For BaSnO3 (cubic perovskite), we look for the biaxial strain in the (111) plane that brings the volume per atom to 14.541 Å³, allowing a tolerance of 0.040 Å³. Each run is a calculation with PBEsol in VASP 6.6.1. It is worth stating the constraint explicitly: the only settings available for runs are -2, -1, 0, +1 and +2 %.

Starting at 0 %, we find 14.140 Å³.

The value so far is too low. Since stretching a crystal usually gives it more volume, the next setting should lie on the side this indicates, and so we take +2 %, which gives 14.541 Å³.

This result is within the tolerance, so the search is finished.